Adjusting share of Al replaced by In to reach a chosen volume per atom in Al2O3 (R-3c)

Calculations with PBEsol in GPAW were used to find the share of Al replaced by In that brought the volume per atom of Al2O3 (R-3c) to 9.4 Å³, within 0.2 Å³. The runs were limited to 0, 25, 50, 75 and 100 %. No other settings were possible.

Run 1 was made at 75 % and gave 11.5 Å³. Since the value was too high and one run gave no direction, the next run was placed at 100 %. Result: 12.7 Å³.

From a straight line through the last two points, the target lay at about 31 %. At 25 %, the nearest available setting, the result was 9.5 Å³. That met the target within the tolerance. The search was closed after three runs.